Calculations with MACE-MPA-0, run in MACE 0.3.16, are used to find the share of La replaced by Y at which LaHO (P4/nmm) has a mean nearest-neighbour distance of 2.287 Å to within 0.006 Å. Calculations are restricted to 0, 37.5, 50, 87.5 and 100 %, with no values in between.

Starting at 50 % gives 2.328 Å.

This is too high, and one run does not show which way to move, so a second run is made at 37.5 %. It gives 2.348 Å.

A linear estimate from the last two runs puts the target near 76 %. The closest setting available, 87.5 %, gives 2.287 Å.

That is close enough to 2.287 Å, and the search finishes here.